This page tracks a search through 13 crystals of two elements for a maximum zone-centre phonon frequency without LO shift of 430.49 cm⁻¹ within 30.00 cm⁻¹, with each candidate calculated separately in SevenNet 0.13.0 at the SevenNet-0+D3(BJ) level. Earlier calculations already give the mean nearest-neighbour distance of each candidate, as listed in the table below.

| candidate | structure | mean nearest-neighbour distance (Å) |
|---|---|---|
| H4C5 | P2_1/c | 1.1262 |
| GaS | R-3m | 2.3397 |
| Sb2Te3 | R-3m | 3.0333 |
| Sb2Se3 | Pnma | 2.7132 |
| SiSe2 | CdI2 type | 2.4735 |
| InSe | C2/m | 2.6641 |
| InP | zinc blende | 2.5501 |
| GaP | wurtzite | 2.3539 |
| Ge3N4 | I-43d | 1.8563 |
| BN | zinc blende | 1.5594 |
| SiO2 | I4_1/amd | 1.7612 |
| NaCl | rock salt | 2.7899 |
| SnO2 | I4_1/amd | 2.0749 |

The choice is guided by a pattern seen in earlier results for crystals of two elements: a larger mean nearest-neighbour distance mostly comes with a lower maximum zone-centre phonon frequency without LO shift. The first candidate is BN, and its maximum zone-centre phonon frequency without LO shift comes out as 815.13 cm⁻¹. That is too high, so a crystal with a larger mean nearest-neighbour distance is next: SiO2, whose mean nearest-neighbour distance is 1.7612 Å. It gives 903.04 cm⁻¹. The result for SiO2 moved away from the target, against the rule of thumb, so the mean nearest-neighbour distance is clearly not all that counts. The search continues. Because the result is too high, we choose SnO2 next, whose mean nearest-neighbour distance of 2.0749 Å is larger. Its value is 696.02 cm⁻¹. From a straight line through the previous two points, the target should correspond to a mean nearest-neighbour distance near 2.4773 Å. SiSe2, with 2.4735 Å, is the closest candidate left and comes out at 412.10 cm⁻¹. This crystal therefore fulfils the search, which ends after four runs.